Locating a crystal of required density among crystals that contain iron

Which of 9 crystals that contain iron has a density of 7.792 g/cm³, within 0.200 g/cm³? The density is calculated with PET-OMat-S in UPET, one candidate at a time.

For all candidates the mean atomic mass is known in advance:

| candidate | mean atomic mass (u) |
|---|---|
| GaFe2 (P6/mmm) | 60 |
| MnAlFe2 (Heusler) | 48 |
| ZrFe2 (cubic Laves) | 68 |
| Fe3Au (Cu3Au type) | 91 |
| Fe2PdRu (P4/mmm) | 80 |
| NbV2FeO8 (C2/m) | 32 |
| MnFeCoNi9 (P4mm) | 58 |
| CaLa2FeO6 (R-3) | 47 |
| Ti2FeCo (P4/mmm) | 53 |

For crystals that contain iron, earlier results indicate that a higher mean atomic mass mostly goes with a higher density. The search uses this relation.

First, Fe2PdRu is calculated, with a density of 9.681 g/cm³. A candidate with a lower mean atomic mass should bring the value down. The next one is GaFe2, whose mean atomic mass is 60 u, and it gives 7.933 g/cm³. Since this value is within the tolerance of the target, the crystal is the one sought, found after two runs.